# NaLaZr2O6 (I-42m): the biaxial strain in the (001) plane that gives a wanted minimum direct gap

Using SIESTA and PBE, we sought the biaxial strain in the (001) plane at which the minimum direct gap of NaLaZr2O6 (I-42m) comes to 3.747 eV, with a tolerance of 0.020 eV. No setting other than -3, -1.5, 0, +1.5 and +3 % can be run.

A first calculation at 0 % yields 3.648 eV. The value is too low. With only one point, the direction is unclear, so we try −1.5 %, which gives 3.702 eV. A straight line through the last two runs reaches the target near −2.8 %. The nearest available setting, −3 %, gives 3.759 eV. That matches 3.747 eV within tolerance, so the search stops here, after three runs.